Finding a crystal with the right minimum direct gap among crystals of two elements

Let's find a crystal among 13 crystals of two elements whose minimum direct gap is 7.70 eV, within 0.30 eV. We run GPAW with r2SCAN on one candidate at a time. One thing to keep in mind is that the structures were relaxed with PBE before these calculations were done. For every candidate we already know the mean atomic mass, listed below.

<table>
<tr><th>candidate</th><th>structure</th><th>mean atomic mass (u)</th></tr>
<tr><td>GeO2</td><td>P3_221</td><td>34.88</td></tr>
<tr><td>GeO2</td><td>P6_222</td><td>34.88</td></tr>
<tr><td>Li3Sb</td><td>P6_3/mmc</td><td>35.65</td></tr>
<tr><td>B6P</td><td>R-3m</td><td>13.69</td></tr>
<tr><td>TiO2</td><td>P4_2/nmc</td><td>26.62</td></tr>
<tr><td>Ta2O5</td><td>Cmmm</td><td>63.13</td></tr>
<tr><td>BN</td><td>zinc blende</td><td>12.41</td></tr>
<tr><td>KF</td><td>rock salt</td><td>29.05</td></tr>
<tr><td>ZnTe</td><td>wurtzite</td><td>96.49</td></tr>
<tr><td>CdTe</td><td>wurtzite</td><td>120.00</td></tr>
<tr><td>MgF2</td><td>rutile</td><td>20.77</td></tr>
<tr><td>AlSb</td><td>wurtzite</td><td>74.37</td></tr>
<tr><td>SnO2</td><td>Fd-3m</td><td>50.24</td></tr>
</table>

Earlier results give a useful rule for crystals of two elements: where the mean atomic mass is higher, the minimum direct gap is mostly smaller. We let this guide the choice.

1. We start with Li3Sb, and its minimum direct gap comes out as 2.39 eV.
2. With the value below the target, BN is tried next for its lower mean atomic mass of 12.41 u. The result is 9.51 eV.
3. From the last two results, a straight line says we need a mean atomic mass of roughly 18.32 u. Among the remaining crystals, MgF2 is nearest with 20.77 u. Its result is 7.80 eV.

This result is close enough to 7.70 eV, which makes it the crystal we were after.